Which biaxial strain in the (100) plane brings the minimum direct gap of Ga3InP4 (Cm) to 1.312 eV, within 0.040 eV? Calculations with HSE06@PBE, carried out in GPAW 26.7.0, settle this. The calculations start from structures relaxed with another method, PBEsol. Runs are possible at 0, +1.2, +2.4 and +3.6 % and at no other setting.

Starting at 0 %, we obtain 2.018 eV.

The opening run sat at one end of the range of settings. Its value is too high. This leaves only the settings on one side. The search continues with +1.2 %, which yields 1.839 eV.

The last step went the right way but not far enough. The next run, further on at +2.4 %, gives 1.568 eV.

A linear estimate from the last two runs puts the target near +3.5 %. We run at +3.6 %, the closest available setting, and obtain 1.312 eV.

This value is close enough to the target of 1.312 eV. No further run is needed.

For reference, the next table records every run in this section. The rows follow the order in which the runs were made.

| strain (%) | minimum direct gap (eV) |
|---|---|
| 0 | 2.018 |
| 1.2 | 1.839 |
| 2.4 | 1.568 |
| 3.6 | 1.312 |